Calculations with HSE06 in VASP 6.6.1 are made for one candidate after another, to find which of 13 films with (11-20) faces that contain phosphorus has an ionisation energy of 5.71 eV within 0.10 eV. Structural relaxation had been carried out earlier with r2SCAN, not with the method of these calculations.

The band gap of every candidate is known from previous calculations and is tabulated as follows.

\begin{tabular}{lrrr}
\hline
candidate & crystal structure & film & band gap (eV) \\
\hline
Al5As3P2(11-20) & R3m & 4.0 Å & 2.846 \\
CaCd2P2(11-20) & P-3m1 & 8.5 Å & 1.382 \\
Al4GaAsP4(11-20) & R3m & 3.9 Å & 2.922 \\
SrZrPI(11-20) & R3m & 4.0 Å & 0.278 \\
In4CdP4Se(11-20) & R3m & 8.4 Å & 1.919 \\
AlTlAsP(11-20) & P3m1 & 10.3 Å & 1.160 \\
AlGa3InP5(11-20) & R3m & 3.9 Å & 2.708 \\
AlGeP(11-20) & P3m1 & 9.8 Å & 0.852 \\
Sr2Au2AsP(11-20) & P-6m2 & 4.4 Å & 1.316 \\
In2AsP(11-20) & R3m & 4.2 Å & 2.354 \\
B3AsP2(11-20) & P3m1 & 8.1 Å & 1.307 \\
Al5SbAs3P(11-20) & R3m & 8.1 Å & 1.602 \\
AlP(11-20) & NiAs type & 7.2 Å & 0.314 \\
\hline
\end{tabular}

Earlier results for films with (11-20) faces that contain phosphorus show that those with a larger band gap mostly have a higher ionisation energy. This guides the choice of candidates. The calculation for Al5SbAs3P(11-20), the first candidate, gives an ionisation energy of 5.58 eV. Since the result is too low, In2AsP(11-20) is chosen next for its larger band gap of 2.354 eV. The result is 5.65 eV. With the target at 5.71 eV, this result is close enough, and the search concludes with this crystal.